# Adjusting biaxial strain in the (001) plane to reach a chosen density in Cs2HgF4 (I4/mmm)

The density of Cs2HgF4 (I4/mmm) should come to 6.01 g/cm³ (tolerance 0.02 g/cm³). The biaxial strain in the (001) plane is varied, and each setting is calculated with LDA in the unnamed plane-wave code. Calculations are limited to -3, -1.5, 0, +1.5 and +3 %.

Beginning with 0 %, the value comes out at 6.24 g/cm³. So far the value is too high. Known from physics: stretching a crystal usually lowers its density. Next run uses +1.5 % and gives 6.13 g/cm³.

Drawing a straight line through the two latest results points to roughly +3.1 %. At +3 %, the nearest setting, the value is 6.02 g/cm³. That is within the tolerance of the target, so the search stops here.